For TiNbGe2 (Cmmm), the question is which pressure brings the lattice parameter b to 4.7586 Å, within 0.0080 Å. Runs with PBE in VASP 6.6.1 settle it. For this question the available settings are 0, 2.5, 5, 7.5 and 10 GPa, and the answer must be drawn from among them.

The search starts at 7.5 GPa, where the calculation gives 4.6323 Å. The value so far is too low. Since pressure usually shortens the lattice parameters, the next setting lies on the side that corrects this, and it is 2.5 GPa. It gives 4.7145 Å. Drawing a straight line through the last two results, we expect the target at about -0.2 GPa. The closest setting we can use is 0 GPa. It gives 4.7615 Å. The target of 4.7586 Å is thus met within the tolerance, and the search ends.

Taken together, the runs just described form the sequence shown in the table below.

| pressure (GPa) | b (Å) |
|---|---|
| 7.5 | 4.6323 |
| 2.5 | 4.7145 |
| 0 | 4.7615 |